### Selecting from crystals that contain cadmium by density

Using PET-OMAD-S in UPET, we calculate the density of 15 crystals that contain cadmium one at a time until we find one that reaches 6.505 g/cm³ within 0.100 g/cm³. The mean atomic mass of each candidate is known beforehand and is listed below.

| candidate | mean atomic mass (u) |
|---|---|
| Cd2Cu4Sn2Te7S (Cm) | 102.6 |
| Zn2CdSe2S (Cm) | 72.2 |
| Be5CdTe6 (P31m) | 76.9 |
| MgCdF4 (Cmmm) | 35.5 |
| CdZnS2 (R3m) | 60.5 |
| Mg2CdPCl3 (P4/mmm) | 42.6 |
| CdTe (P6_222) | 120.0 |
| Na2CdSnSe4 (C2/m) | 74.1 |
| Al2Cd (I4/mmm) | 55.5 |
| Cd3TeSe2 (P-3m1) | 103.8 |
| Cd2TeS (Pmn2_1) | 96.1 |
| Zn3Cd3SeS5 (Cm) | 64.4 |
| Ga2CdSe4 (I-4) | 81.1 |
| CdH2 (fluorite) | 38.1 |
| Ga2CdS4 (I-4) | 54.3 |

Our choice is guided by earlier results for crystals that contain cadmium, in which a higher mean atomic mass mostly went along with a higher density.

1. We start with Cd2Cu4Sn2Te7S, whose density comes out as 6.016 g/cm³.
2. As the last result is too low, we pick CdTe, whose mean atomic mass of 120.0 u is higher, and find 6.556 g/cm³.

With this result inside the tolerance, we have found the crystal we were looking for.